Our task is to find the share of Sb replaced by As at which Al3GaSb4 (P-43m) has a density of 4.51 g/cm³, within 0.02 g/cm³. Calculations with r2SCAN, run in VASP 6.6.1, will answer it. Only the settings 0, 25, 50, 75 and 100 % are open to calculation, and no values in between can be tried.

Starting at 25 %, we find 4.43 g/cm³. We are below the target, and one run cannot show the way. A second run, at 75 %, gives 4.23 g/cm³.

A straight line through the last two runs reaches the target at about 5 %. The nearest setting available is 0 %, which gives 4.50 g/cm³. The search is finished, since this value is close enough to 4.51 g/cm³. It took three runs.